Search for a target maximum zone-centre phonon frequency without LO shift among crystals of space group P3m1 that contain silver

Which of 9 crystals of space group P3m1 that contain silver has a maximum zone-centre phonon frequency without LO shift of 237 cm⁻¹, to within 8 cm⁻¹? The maximum zone-centre phonon frequency without LO shift is obtained candidate by candidate from PBEsol calculations in the unnamed plane-wave code.

Earlier calculations give the mean nearest-neighbour distance of each candidate, as listed in the following table.

| candidate | mean nearest-neighbour distance (Å) |
|---|---|
| Ga2Cu3Ag | 2.57 |
| AlAgTe2 | 2.73 |
| TiCuAg2 | 2.71 |
| Cu2AgRh | 2.57 |
| AlAgS2 | 2.40 |
| AlAgO2 | 1.97 |
| AlAgSe2 | 2.53 |
| Ti2CuAg | 2.68 |
| AgAuPdSn2 | 2.73 |

The choice of candidates rests on a trend seen in earlier results for crystals of space group P3m1 that contain silver, where a larger mean nearest-neighbour distance mostly comes with a lower maximum zone-centre phonon frequency without LO shift. The initial calculation, for AlAgO2, yields 660 cm⁻¹. Since the result is too high, TiCuAg2 is chosen next for its larger mean nearest-neighbour distance (2.71 Å). Its calculation yields 245 cm⁻¹. With its result inside the tolerance, this crystal is the one sought, and no further candidates are examined.